### Search for a formation energy target among crystals of space group R32

This section searches 15 crystals of space group R32 for a formation energy of -0.16 eV/atom within 0.02 eV/atom, calculating one candidate after another with HSE06 in the unnamed plane-wave code.

The mean nearest-neighbour distance of each candidate is known from earlier calculations and is listed below.

```
candidate  mean nearest-neighbour distance (Å)
Au5Sn                                    2.934
InCu5                                    2.636
Al2W3Mo3                                 2.542
InAg5                                    2.954
Al5W                                     2.710
VW2N3                                    2.121
Ag5Sn                                    2.954
Al5Mo                                    2.706
Nb3Al2Mo3                                2.591
Cu5Sn                                    2.641
Pd3Se2                                   2.529
TaW2N3                                   2.190
Al2Ru3Mo3                                2.479
Ni5Sn                                    2.518
VMo2N3                                   2.108
```

Rule from earlier results, limited to crystals of space group R32: a larger mean nearest-neighbour distance mostly goes with a higher formation energy. This rule guides the choice.

Starting with Al5Mo, the calculated formation energy is -0.27 eV/atom. Too low. Next: Au5Sn, with a larger mean nearest-neighbour distance (2.934 Å). Result: -0.04 eV/atom. Since the value lies above the target, Al5W is chosen for its smaller mean nearest-neighbour distance of 2.710 Å. It yields -0.17 eV/atom. This is the crystal sought. The search is complete after three runs.